Among 8 crystals of space group R3m that contain oxygen, we seek one with a band gap of 0.68 eV within 0.08 eV. The band gap is calculated for one candidate at a time with PBE in CP2K. The geometries used here were obtained from an earlier relaxation with PBE+D3(BJ).

Known values of mean atomic mass for the candidates are given below.

| candidate | mean atomic mass (u) |
|---|---|
| TaMo2SbO11 | 44.71 |
| Y2TeSeO | 80.08 |
| TaNbMo2O11 | 42.78 |
| Bi2TeSeO | 128.11 |
| TaVMo2O11 | 39.99 |
| CeZrS2O2 | 54.58 |
| WO2 | 71.95 |
| Sc2TeSeO | 62.50 |

For crystals of space group R3m that contain oxygen, prior data suggest that the mean atomic mass and the band gap move in opposite directions: a higher mean atomic mass mostly coincides with a smaller band gap. This relation is used to guide the search.

The initial candidate, Sc2TeSeO, returns a band gap of 0.00 eV. This result is too low, so a crystal with a lower mean atomic mass is chosen next: TaNbMo2O11, with a mean atomic mass of 42.78 u. It gives 2.37 eV. The linear estimate based on the preceding two results gives a mean atomic mass of roughly 56.84 u. We therefore calculate CeZrS2O2 (54.58 u), the closest remaining candidate, and obtain 0.69 eV. This identifies the crystal sought, and no further candidates need to be examined.